Question: at which biaxial strain in the (010) plane does the quasiparticle mass enhancement of MnB (Cmcm) reach 2.59, within 0.03? Answered with PBEsol+DMFT calculations in w2dynamics. All geometries come from a prior relaxation with PBEsol. The DMFT results are for the paramagnetic state at 600 K. Only the settings -1.6, -0.8, 0, +0.8 and +1.6 % are open for runs.

At 0 % the calculation gives 2.66.

This is too high, but one point gives no direction. Trying +1.6 %, which gives 2.99.

The last step moved away from the target, so −0.8 %, on the other side, is next. It gives 2.53.

Neither −0.8 % nor 0 % gives a result within the tolerance, although the target of 2.59 lies between them and no setting lies between the two. The nearer result comes from −0.8 %: 2.53. Interpolating linearly gives roughly −0.43 % for the setting that would hit the target.